We want the pressure at which the density of LiZnPS4 (I-4) comes to 2.541 g/cm³, give or take 0.008 g/cm³, and we are finding it with PBE in CP2K 2026.2. Only 0, 0.5, 1 and 2 GPa are open to us as settings for the runs.

We started at 2 GPa and got 2.661 g/cm³. Our current value is too high, and pressure raises the density. That tells us which side to search, so the next setting was 1 GPa, giving 2.586 g/cm³. A linear estimate from the last two runs points to about 0.40 GPa. The nearest available setting is 0.5 GPa, and it gives 2.545 g/cm³. This is close enough to the target of 2.541 g/cm³, and we stop after three runs.